**Pressure required for a given volume per atom in ScNiO3 (P4mm)**

At what pressure does the volume per atom of ScNiO3 (P4mm) come to 10.057 Å³, within 0.020 Å³? Calculations with PBEsol in SIESTA 5.4.2 answer this. Values exist only at 0, 1.5, 3, 4.5 and 6 GPa, with no intermediate settings.

The first run, at 0 GPa, gives 10.369 Å³.
The result is too high, and because pressure lowers the volume per atom, the correction points toward 3 GPa. The run there gives 10.158 Å³.
A straight line through the last two runs reaches the target at about 4.4 GPa, and the nearest available setting, 4.5 GPa, gives 10.057 Å³.
The result matches the target of 10.057 Å³ within the tolerance, so the search ends after three runs.